We had 13 crystals of the WC type and wanted one with a bulk modulus of 184.6 GPa, give or take 10.0 GPa. Each candidate took its own PBEsol calculation in VASP, one after the other.

The table below gave the mean nearest-neighbour distance for every candidate, taken from earlier calculations.

```
candidate  mean nearest-neighbour distance (Å)
HfSe                                      2.69
WP                                        2.45
WSi                                       2.51
PbBi                                      3.42
CoCu                                      2.46
ZrTe                                      2.89
WN                                        2.18
TaAs                                      2.61
WGe                                       2.56
CuIr                                      2.63
MoP                                       2.44
WC                                        2.19
NiPd                                      2.59
```

For crystals of the WC type, earlier results suggested that when the mean nearest-neighbour distance was larger, the bulk modulus was mostly lower. That steered the choice.

1. First up was MoP. Its bulk modulus was 238.1 GPa.
2. With the result above the target, we chose TaAs, which had a larger mean nearest-neighbour distance at 2.61 Å, and got 188.3 GPa.

That matched the target of 184.6 GPa, and the search ended after two runs.